A series of r2SCAN calculations in VASP 6.6.1 was undertaken to establish the biaxial strain in the (001) plane at which the density of TaNb2VO8 (Cmm2) lies within 0.01 g/cm³ of 6.63 g/cm³. It should be noted that results can be obtained only at -1.5, -1, -0.5 and 0 %.

The initial run was made at −0.5 % and produced 6.56 g/cm³. It is established that stretching a crystal usually lowers its density. Given that the value so far is too low, the next setting to examine is −1.5 %, and its result is 6.63 g/cm³. The tolerance is met, and the search is accordingly closed.